**HfTiCN (P4/mmm): finding the biaxial strain in the (001) plane that gives the wanted volume per atom**

This search looks for the biaxial strain in the (001) plane giving HfTiCN (P4/mmm) a volume per atom of 11.18 Å³, with a tolerance of 0.03 Å³. Each run is a PBE calculation in CP2K. For reference, the available settings are -2, -1, 0, +1 and +2 %, and no others.

We begin at 0 %, which gives 11.02 Å³.

Because stretching a crystal usually gives it more volume, and the current value is too low, +2 % is the setting to try next. It gives 11.37 Å³.

The last two runs, joined by a straight line, point to roughly +0.9 %. Running at +1 %, the nearest available, gives 11.19 Å³.

That is near enough to 11.18 Å³. Search finished after three runs.